Calculations with PET-MAD-S 1.6+D3(BJ) in UPET were run one candidate at a time to find which of 10 crystals of space group C2/m had a formation energy of -1.87 eV/atom, within 0.06 eV/atom.

We started from the volume per atom of the candidates, which earlier calculations had already provided, as given below.

```
candidate    volume per atom (Å³)
Sn3Se2S4                   24.049
Bi4Te3Se3                  31.759
Hf4TiSe10                  24.460
ScGaN2                     10.306
Li4AgF5                     9.489
PtSnSe2S2                  22.936
Bi2Sb2Te5Se                32.959
Zr4HfSn3S16                22.944
GeSeS                      21.226
Sc4InN5                    11.416
```

The choice of the next candidate followed earlier results for crystals of space group C2/m, in which a larger volume per atom was mostly accompanied by a higher formation energy. We started with Zr4HfSn3S16, which gave -1.38 eV/atom. Because the last result was too high, GeSeS, with a smaller volume per atom of 21.226 Å³, was calculated next and gave -0.27 eV/atom. GeSeS did not follow the rule of thumb, and its result ended further from the target. The volume per atom therefore did not fully decide the outcome, and we carried on. Since the value was too high, the next candidate had a smaller volume per atom. This was Li4AgF5, with a volume per atom of 9.489 Å³, and it gave -2.76 eV/atom. A straight line through the last two results put the target at a volume per atom of about 13.684 Å³. Of the candidates left, Sc4InN5 came nearest, at 11.416 Å³, and it gave -1.84 eV/atom. This was the crystal we had been looking for, and the search ended there.